# Solving for the biaxial strain in the (010) plane at which W3MoS8 (Imm2) reaches a target volume per atom

We seek the biaxial strain in the (010) plane at which W3MoS8 (Imm2) has a volume per atom of 17.9 Å³, within 0.1 Å³. The calculations use PET-OMat-S+D3(BJ) in UPET 0.3.1. The search is limited to the settings -2, -1, 0, +1 and +2 %.

We start at +2 %. The result is 18.2 Å³.
The value so far is too high. We know that stretching a crystal usually gives it more volume. The next setting is therefore 0 %. It gives 17.6 Å³.
The linear estimate from the last two runs is about +1.0 %. We run the nearest setting, +1 %. The result is 17.9 Å³.
The target of 17.9 Å³ is met within the tolerance. The search stops here.